I looked for the biaxial strain in the (100) plane at which the minimum optical phonon frequency of MgGeO3 (Cmcm) hits 121.8 cm⁻¹ (tolerance 1.0 cm⁻¹), using r2SCAN in the unnamed plane-wave code. Runs are only available at -1, -0.5, 0, +0.5 and +1 %.

Starting at 0 %: 128.0 cm⁻¹. That is too high, and one run doesn't tell which way to go, so I tried +1 %: 107.2 cm⁻¹. A linear estimate from the last two runs points to about +0.30 %, so I ran the nearest setting, +0.5 %: 121.6 cm⁻¹. That is close enough, so the search stops after three runs.